**Screening of crystals that contain sulfur for a target value of mean nearest-neighbour distance**

A crystal with a mean nearest-neighbour distance of 2.319 Å, within a tolerance of 0.020 Å, is sought among 10 crystals that contain sulfur. Calculations are performed one crystal at a time, with PET-MAD-S 1.6+D3(BJ) in UPET.

The table below lists the candidates together with their mean atomic mass, which is available beforehand.

```
candidate    structure  mean atomic mass (u)
PdPt3S8           R-3m                  79.0
MgZn5S6             Cm                  45.3
Pt2SnS6          P-31m                  77.9
Ta2NiS5           Cmcm                  72.6
Bi6Te3Se4S2         Cm                 134.4
Hf5Se8S2          P3m1                 105.9
Hf3TiS8           P2/m                  70.0
WMoSe3S         P2_1/m                  91.5
WSeS             P-6m2                  98.3
Sb2TeSeS           R3m                  96.4
```

In earlier results for crystals that contain sulfur, the mean atomic mass and the mean nearest-neighbour distance mostly rise together: a higher mean atomic mass goes with a larger mean nearest-neighbour distance. This trend is used in selecting the next candidate.

WSeS was calculated first and yielded 2.468 Å. To bring the value down, the search moved to a lower mean atomic mass: PdPt3S8, with 79.0 u, gave 2.384 Å. A straight line through the last two results put the target at a mean atomic mass of about 64.1 u. Of the remaining candidates, Hf3TiS8 came nearest (70.0 u) and gave 2.481 Å. Against the expected trend, Hf3TiS8 moved the value further from the target. Factors other than the mean atomic mass therefore play a part, and the search goes on. Since the value was above the target, MgZn5S6 was tried next, with a lower mean atomic mass of 45.3 u. The result was 2.329 Å. The value falls within the tolerance, so the search was stopped at this crystal.